Here we search for the biaxial strain in the (0001) plane that brings the minimum direct gap of Ti5Pt5Si2Ge3 (R3m) to 1.228 eV, to within 0.004 eV. Each trial is a calculation with PBEsol in Quantum ESPRESSO. Only -1.2, 0, +1.2 and +2.4 % are available as settings for the runs, and any answer must be chosen from among them.

Our first calculation, at +2.4 %, yields 1.197 eV.

Since the first run sat at the edge of the available settings and its value was too low, all remaining candidates lie on one side. Of these, 0 % comes next, and it gives 1.252 eV.

If we draw a straight line through the two most recent results, it meets the target near +1.0 %. We therefore run at +1.2 %, the closest available setting, and get 1.226 eV.

With 1.226 eV at +1.2 %, we have reached the target of 1.228 eV. The search took three runs.

For reference, here are all of these runs again, in the order they were made.

```
strain (%)  minimum direct gap (eV)
2.4                           1.197
0                             1.252
1.2                           1.226
```